The goal is the strain along [100] under uniaxial stress that brings the density of CuAgAu2Sn2 (Immm) to 11.79 g/cm³, within 0.01 g/cm³. We calculate with PBEsol in VASP. The data set contains runs at -2, -1, 0, +1 and +2 % only.

A first run at 0 % returns 11.86 g/cm³.

Because the value is too high and stretching a crystal usually lowers its density, the search chooses +2 % next. That run returns 11.80 g/cm³. With this result inside the tolerance, the search is complete.